For MgZnSeS (Pmm2), the aim is to locate the strain along [001] under uniaxial stress at which the maximum zone-centre phonon frequency without LO shift equals 324.4 cm⁻¹ within 0.5 cm⁻¹. The runs below were done with PBE in VASP. Calculations for this entry are available only at -1, 0, +1 and +2 %.

The search begins at 0 %, where the result is 331.2 cm⁻¹.

The value is too high so far, and with a single data point the direction is not yet known. The second run, at +2 %, comes out at 324.2 cm⁻¹.

This meets the target of 324.4 cm⁻¹ within the tolerance, and the search is complete.